# Selecting a crystal with a set density of states near the Fermi level from crystals of space group Cmmm

The search covers 13 crystals of space group Cmmm and looks for a density of states near the Fermi level of 0.388 states/eV per atom within 0.010 states/eV per atom. Each candidate is calculated in turn with LAK in VASP 6.6.1. All calculations use structures relaxed earlier with LDA. The following table gives the mean atomic mass of every candidate, known in advance.

```
candidate  mean atomic mass (u)
Mn2FeNi3                  56.97
Ti4Si3Ge                  43.54
Mn2FePt3                 125.16
NbRuO4                    43.00
TaSi                     104.52
Hf4Si3Ge                 108.86
Mn2FePd3                  80.83
VRuO4                     36.00
ZrSi                      59.65
TaRuO4                    57.67
Ta4Si3Ge                 110.09
VSi                       39.51
HfSi                     103.29
```

Earlier results for crystals of space group Cmmm indicate that those with a higher mean atomic mass mostly have a lower density of states near the Fermi level, and the search uses this.

Run 1: Ti4Si3Ge, giving 0.474 states/eV per atom.

To lower the result, Mn2FePd3 is tried, with a higher mean atomic mass of 80.83 u. It gives 0.472 states/eV per atom.

Too high. A candidate with a higher mean atomic mass is next, Ta4Si3Ge (110.09 u), which gives 0.366 states/eV per atom.

The linear estimate from the last two results is a mean atomic mass of about 104.02 u. The closest candidate left is TaSi, at 104.52 u, which gives 0.360 states/eV per atom.

The step to TaSi led away from the target, which shows that mean atomic mass is only a rough guide. The search proceeds. Since the value is too low, the next candidate is HfSi, whose mean atomic mass is lower (103.29 u). Result: 0.378 states/eV per atom.

This crystal is the one sought, and the search ends.